### ZrTiSi4 (F222): finding the share of Si replaced by As that gives the wanted lattice parameter c

This page records a search for the share of Si replaced by As that brings the lattice parameter c of ZrTiSi4 (F222) to 8.802 Å (tolerance 0.002 Å), using PET-MAD-S 1.6 in UPET 0.3.1. I have 0, 4.17, 6.25 and 25 % to choose from when setting up runs, and nothing in between.

I began with 4.17 % and got 8.768 Å. That is too low, and one run does not show which way to go, so I tried 25 %. It gives 8.802 Å. The target of 8.802 Å is met within the tolerance, and the search stops.